WMoTe3S (P3m1): band gap against strain along [1-100] under uniaxial stress

Calculations with HSE06@PBE in GPAW are used to find a suitable strain along [1-100] under uniaxial stress for WMoTe3S (P3m1). The target is a band gap of 0.871 eV. The tolerance is 0.008 eV. The calculations start from structures that had already been relaxed with rVV10. Calculations are restricted to the settings -2, -1, 0, +1 and +2 %.

Run one uses 0 %. It yields 0.851 eV. The first value falls short of the target. To find the direction, a second run is made at +1 %. Its result is 0.785 eV. The last step increased the distance to the target. The next setting, -2 %, lies on the other side. The calculation gives 0.900 eV. The last two results define a straight line. This line meets the target at about -1.2 %. The next run uses the nearest setting, -1 %, and gives 0.890 eV. The search ends without a match. The settings -1 % and 0 % are adjacent, and their results bracket the target of 0.871 eV. Neither is close enough. The nearest result is 0.890 eV, from -1 %. Interpolating linearly between them gives about -0.5 %.